The task is to find the biaxial strain in the (100) plane at which Zn3CdSe2S2 (Cmm2) has a mean nearest-neighbour distance of 2.446 Å, within 0.001 Å. Calculations with PBE in GPAW 26.7.0 provide the answer. You can run the calculation only at 0, +0.8, +1.6 and +2.4 %.

The search begins at 0 %, which gives 2.429 Å.

The current value is too low. From physics we know that stretching a crystal usually moves its atoms apart, so +1.6 % is the sensible next choice. It yields 2.446 Å. This lies within the tolerance, so the search stops.